Out of 13 crystals that contain iron, I looked for one with a Debye temperature of 350.00 K, within 9.00 K. Each candidate was calculated in turn using PET-OMat-S in UPET.

The mean atomic mass was already available for all the candidates and is listed below.

| candidate | structure | mean atomic mass (u) |
|---|---|---|
| GaFe3C | Pm-3m | 49.9 |
| FeP | I4/mmm | 43.4 |
| FeRuSb4 | P2/m | 107.3 |
| Fe2TeSe | P-6m2 | 79.6 |
| FePd3 | C2/m | 93.8 |
| HfFeCo3Ni3 | P4mm | 73.4 |
| ScFe3B2 | P6/mmm | 39.0 |
| Fe7Co | Cmmm | 56.2 |
| FeNi2Pt | Pmma | 92.1 |
| MnFePdPt | Pmmm | 103.1 |
| AlFe2Co3 | P-3m1 | 52.6 |
| Fe12CoNiPt2 | I4/mmm | 73.6 |
| Mn4FeRh7Si4 | P-43m | 69.3 |

The choice of candidates was guided by earlier results for crystals that contain iron, in which a higher mean atomic mass is mostly accompanied by a lower Debye temperature.

First, FeRuSb4 was calculated, and the result is 332.26 K. As this is too low, a crystal with a lower mean atomic mass was needed, and MnFePdPt, at 103.1 u, gives 320.66 K. The result for MnFePdPt moved away from the target, against the rule of thumb, so the mean atomic mass is clearly not all that matters. The search continues below. Since the result is too low, I moved to FePd3, whose mean atomic mass is lower at 93.8 u, and this gives 352.46 K. Since this is within the tolerance, the search ended here with the crystal that was being looked for, having needed three runs.